For ZrHf4N5 (I4/mmm), the biaxial strain in the (001) plane is adjusted until the calculated density lies within 0.040 g/cm³ of 12.912 g/cm³. All runs use PBEsol in VASP. Calculations are available only at the following settings: -2, -1, 0, +1 and +2 %.

Starting at 0 %, the result is 12.731 g/cm³. The current result is too low, and stretching a crystal usually lowers its density. The search therefore moves to -1 %. Result: 12.939 g/cm³. The deviation from 12.912 g/cm³ is within the tolerance. The search is complete after two runs.